Al3Cu2 (P-3m1): setting the in-plane stress with the biaxial strain in the (10-10) plane

We want to find the biaxial strain in the (10-10) plane at which Al3Cu2 (P-3m1) has an in-plane stress of −1.056 GPa, give or take 0.200 GPa. To find it, we run PET-OMat-S calculations in UPET 0.3.1. The available settings are limited to -1.6, -0.8, +0.8 and +1.6 %.

At +1.6 %, the first calculation yields 2.443 GPa.

Our current value is too high, and more stretching needs more tensile stress. The search therefore moves to +0.8 %, which gives 1.233 GPa.

The last two runs, joined by a straight line, put the target at roughly −0.71 %. At −0.8 %, the closest setting to that, the result is −1.190 GPa.

The result is close enough to the target, so we are done after three runs.